The aim is to find, among 13 single layers, a crystal whose effective hole mass equals 2.880 mₑ to within 0.100 mₑ. Candidates are evaluated successively by LDA calculations with CP2K. Prior to these calculations, all structures had been relaxed using PBE+D3(BJ). The minimum direct gap of each candidate, known from earlier calculations, is listed below.

| candidate | minimum direct gap (eV) |
|---|---|
| ZrSn2S6 | 1.195 |
| MoSe2 | 1.582 |
| CuTe2Cl | 0.986 |
| In6TeSe4S | 1.393 |
| InBi2SbTe6 | 0.875 |
| YCl3 | 4.759 |
| Zr2Se3S3 | 0.450 |
| ZnCd3Se4 | 1.947 |
| PbI2 | 2.788 |
| Sb2Se3 | 0.793 |
| ZnGa2S4 | 1.055 |
| GaIn5Se5S | 1.621 |
| Sb2Te3 | 0.827 |

As earlier results for single layers show, candidates whose minimum direct gap is larger usually have an effective hole mass that is larger as well. The search is steered by this trend.

The first candidate is ZrSn2S6, with a calculated effective hole mass of 0.312 mₑ. This result is too low, so a crystal with a larger minimum direct gap is chosen next: YCl3, with a minimum direct gap of 4.759 eV. It gives 2.822 mₑ. Its result meets the target of 2.880 mₑ, so this is the crystal that was looked for.